## Finding the pressure that gives NbAlRu2 (Heusler) the required change in volume per atom

The question is at which pressure the change in volume per atom of NbAlRu2 (Heusler) reaches -2.7 %, within 0.2 %. We answer it with PBEsol calculations in GPAW. Keep in mind that the calculations are available at 3, 6, 9 and 12 GPa and at no other settings.

Run 1 is at 12 GPa and yields -4.3 %.

Starting from an extreme setting, the first result was too low. Settings on that side are exhausted by definition, so we move inward to 6 GPa. The result there is -2.3 %.

The runs at 6 GPa and 12 GPa fall on either side of the target. The next run, at 9 GPa between them, yields -3.3 %.

Neither 6 GPa nor 9 GPa gives a result within the tolerance, although the target of -2.7 % falls between them and no setting lies in between. The nearer one is 6 GPa, with -2.3 %. Linear interpolation suggests the target would be reached at about 7.2 GPa.